## Finding the share of S replaced by Se for a target mean nearest-neighbour distance in CaS (rock salt)

The task is to find the share of S replaced by Se that gives CaS (rock salt) a mean nearest-neighbour distance of 2.868 Å. The result may differ from the target by 0.006 Å. Each run uses PBE in CP2K 2026.2. Runs can be carried out at 0, 25, 50, 75 and 100 % and at no other settings.

We begin with a run at 100 %. This gives 2.991 Å. With the starting setting at the edge of what is available and its result above the target, the search can only proceed in one direction. It moves to 50 %, where the calculation returns 2.930 Å. The last step helped but did not go far enough. The next run, at 25 %, goes further. It gives 2.899 Å. The last step moved toward the target but fell short. So the next setting is 0 %, further along. The result is 2.866 Å. The result falls inside the tolerance. The search is complete. If we interpolate between the runs, exactly 2.868 Å corresponds to about 1.5 %.

All runs from this section appear in the table below. They are given in the order in which they were made.

```json
[
  {"share replaced (%)": 100, "mean nearest-neighbour distance (Å)": 2.991},
  {"share replaced (%)": 50, "mean nearest-neighbour distance (Å)": 2.930},
  {"share replaced (%)": 25, "mean nearest-neighbour distance (Å)": 2.899},
  {"share replaced (%)": 0, "mean nearest-neighbour distance (Å)": 2.866}
]
```